We looked for the biaxial strain in the (001) plane at which the Fermi velocity of CoSe (P4/nmm) comes to 2.57 ×10⁵ m/s, allowing a tolerance of 0.02 ×10⁵ m/s. Each run used LDA in SIESTA. Bear in mind that we can only look at -2, -1, 0, +1 and +2 %, since those are the settings for which runs can be done here.

The search begins at 0 %, which gives 2.41 ×10⁵ m/s. Too low so far, and one point is not enough to choose a direction. The second run, at +2 %, gives 2.22 ×10⁵ m/s. A straight line through the last two runs reaches the target at about −1.7 %. The nearest available setting is −2 %, which gives 2.71 ×10⁵ m/s. A straight-line estimate through the last two runs lands at about −0.9 %. Since −1 % is the nearest available setting, that was run next, giving 2.56 ×10⁵ m/s. The search is finished: the result lies within the tolerance, reached in four runs.